Among 9 crystals of space group Cmcm, I am looking for one with a formation energy of -3.655 eV/atom, within 0.090 eV/atom. I calculate the formation energy one candidate at a time with LDA in SIESTA. Here are the known values of the mean nearest-neighbour distance for the candidates, taken from earlier calculations.

```
candidate,mean nearest-neighbour distance (Å)
Ge3Pb,2.5156
ZrPb2,3.0655
CaPtO3,2.0577
MoB,2.0669
Sn2O3,2.1430
Si2Te,2.4175
ZrGe2,2.6646
ZrSn2,2.9442
NaMgF3,2.0203
```

I used a trend from earlier results for crystals of space group Cmcm. Those with a larger mean nearest-neighbour distance mostly also have a higher formation energy.

1. I started with MoB. Its formation energy comes out as -0.592 eV/atom.
2. The value is above the target. I therefore chose NaMgF3, with its smaller mean nearest-neighbour distance of 2.0203 Å, and got -3.658 eV/atom.

That result, -3.658 eV/atom for NaMgF3, is close enough to -3.655 eV/atom, and the search ends here after two runs.